## Search among phosphorus vacancies for a target defect formation energy

Of 11 phosphorus vacancies, which reaches a defect formation energy of 3.55 eV, within 0.06 eV? Calculations with PBE in the unnamed plane-wave code answer this, one candidate at a time.

The maximum shift of a host atom of each candidate, known from earlier calculations, is listed below.

```
candidate      crystal structure                                               defect  max. shift of a host atom (Å)
MoPBr                          –                   P vacancy, sheet, cell of 35 atoms                          0.394
WP                          Pnma                          P vacancy, cell of 31 atoms                          0.098
TaNb2P3                    P-6m2  P vacancy (next to 3 Nb and 3 Ta), cell of 23 atoms                          0.050
Ga2AsP                        Cm            P vacancy (site 1 of 2), cell of 31 atoms                          0.737
Ca4BiPO                     I4mm                          P vacancy, cell of 34 atoms                          0.241
Al3In3Sb2AsP3               Pmm2  P vacancy (next to 3 Al and 1 In), cell of 47 atoms                          2.467
Nb4AsP3                       C2            P vacancy (site 1 of 2), cell of 31 atoms                          0.054
Al3InSb2P2                    Cm  P vacancy (next to 2 Al and 2 In), cell of 31 atoms                          0.617
CaZnPI                       R3m                          P vacancy, cell of 27 atoms                          0.130
LaFe4P12                    Im-3                          P vacancy, cell of 33 atoms                          0.256
GaAlP2                     P-4m2                          P vacancy, cell of 31 atoms                          0.245
```

Earlier results for phosphorus vacancies show that a larger maximum shift of a host atom mostly goes with a lower defect formation energy. This guides the choice of candidates.

First candidate: the P vacancy in Ga2AsP. Its defect formation energy comes out as 3.22 eV. The value lies below the target, so the P vacancy in MoPBr is chosen for its smaller maximum shift of a host atom, 0.394 Å. It yields 1.89 eV. The P vacancy in MoPBr gives a result further from the target, contrary to the rule of thumb. So more than maximum shift of a host atom matters. Because the result lies below the target, the choice falls on a crystal with a smaller maximum shift of a host atom, namely the P vacancy in Nb4AsP3 (0.054 Å). The calculated value is 4.29 eV. Following a linear estimate, the target should lie at a maximum shift of a host atom of about 0.159 Å. No remaining crystal is closer to this than the P vacancy in CaZnPI, at 0.130 Å. Its result is 3.57 eV. This is within the tolerance, and the search stops at this crystal after four runs.